At which share of Cd replaced by Hg does the mean nearest-neighbour distance of CdO (rock salt) reach 2.4184 Å, within 0.0040 Å? r2SCAN calculations in VASP 6.6.1 answer this. Only 0, 25, 50, 75 and 100 % are available as settings for the runs.

At 100 %, the first result is 2.4377 Å. The first run used an end setting of the range and its result was too high, so only settings on one side remain. The next is 50 %, which gives 2.3945 Å.

From a straight line through the last two points, the target lies at about 78 %. At 75 %, the nearest available setting, the run gives 2.4205 Å. The result is close enough to 2.4184 Å, and the search ends here.